At which biaxial strain in the (0001) plane does the density of Hf3TiC3N (R3m) come to 11.30 g/cm³, within 0.02 g/cm³? Runs with SevenNet-0 in SevenNet 0.13.0 were made to find out. Only the settings -1, 0, +1 and +2 % were available for the runs.

The first run, at 0 %, gave 11.17 g/cm³.

With the value so far too low, the search moved to the side indicated by the physics, because stretching a crystal usually lowers its density. The run at -1 % gave 11.29 g/cm³. With this the target was reached within the tolerance. The search took two runs in total.